## Finding a crystal with a set volume per atom among crystals of space group I4/mcm that contain silicon

The question is which of 10 crystals of space group I4/mcm that contain silicon has a volume per atom of 15.87 Å³, within 0.10 Å³. I answer it by calculating the candidates one after another with PBEsol in the unnamed code.

The mean atomic mass of each candidate is already known and is listed below.

| candidate | mean atomic mass (u) |
|---|---|
| Mo5SiB2 | 66 |
| W5Si3 | 125 |
| Ta2Si | 130 |
| Hf2Si | 128 |
| V5Si3 | 42 |
| Nb5Si3 | 69 |
| Ru2Si | 77 |
| Ta5Si3 | 124 |
| CoSi2 | 38 |
| Mo5Si3 | 71 |

Earlier results for crystals of space group I4/mcm that contain silicon show that those with a higher mean atomic mass mostly have a larger volume per atom, and I used this to guide my choice.

1. The first candidate is W5Si3, with a volume per atom of 14.19 Å³.
2. The value is below the target. I therefore chose Ta2Si, with its higher mean atomic mass of 130 u, and got 15.82 Å³.

This is the crystal I was looking for, so the search ends after two runs.